**A search through crystals of space group P3m1 that contain sulfur for a specific elastic constant C13**

To find which of 17 crystals of space group P3m1 that contain sulfur has an elastic constant C13 of 73.11 GPa within 1.00 GPa, I calculated the elastic constant C13 for one candidate at a time with PET-MAD-S 1.6 in UPET.

Earlier calculations give the following mean nearest-neighbour distances for the candidates:

```
candidate     mean nearest-neighbour distance (Å)
Cd3HgTe2S2                                  2.628
Zn6Se5S                                     2.422
Zn4TeSe2S                                   2.436
Zn2CdHgS4                                   2.410
Zn6BeHgS8                                   2.302
Zn4TeSeS2                                   2.394
Mg2Cu4Se3S3                                 2.331
Zn2HgTe2S                                   2.576
InCuSeS                                     2.403
ZnCdSeS                                     2.442
Zn6TeSe2S3                                  2.390
BaHfS3                                      2.672
ZnCdHg4Te4S2                                2.675
Cu4TeSeS2                                   2.279
MgCu3Se2S2                                  2.307
CuSbS2                                      2.392
Cu3SeS2                                     2.259
```

For crystals of space group P3m1 that contain sulfur, previous results suggest that the mean nearest-neighbour distance and the elastic constant C13 tend to move in opposite directions. So a candidate with a larger mean nearest-neighbour distance is likely to have a lower elastic constant C13. The calculation for Cd3HgTe2S2, the first candidate, gives 33.41 GPa. Too low. A smaller mean nearest-neighbour distance should help, so Cu3SeS2 is next, with a mean nearest-neighbour distance of 2.259 Å, and it gives 72.85 GPa. So this crystal is the one, found after two runs.